The task is to find which of 9 crystals that contain tin comes to a band gap of 3.483 eV, allowing 0.070 eV. The candidates are calculated with PBE in CP2K, one at a time.

From previous calculations, the mean nearest-neighbour distance is known for all of the candidates. These values are collected in the table.

```
candidate           mean nearest-neighbour distance (Å)
GeSnSe2 (Cm)                                       2.74
Sc2ZnSnO6 (P-6m2)                                  2.04
MgGeSn2O6 (R3)                                     2.10
GeSnSb2Te5 (Cm)                                    2.90
Ga2Pt3Sn2 (Cm)                                     2.63
SnPS3 (P2_1/c)                                     2.20
NbSnPb2O6 (P4/mmm)                                 2.21
Ge3Sn2 (R-3m)                                      2.61
Ti2SnO6 (C222)                                     1.83
```

Earlier results for crystals that contain tin show that those with a larger mean nearest-neighbour distance mostly have a lower value of the band gap. This was used to guide the choice of candidates.

1. For the first candidate, SnPS3, the calculated band gap is 1.675 eV.
2. Since the result is below the target, a crystal with a smaller mean nearest-neighbour distance is chosen next. This is Ti2SnO6, whose mean nearest-neighbour distance is 1.83 Å, and it gives 3.474 eV.

This is within the tolerance of the target, so this crystal is the one that was looked for.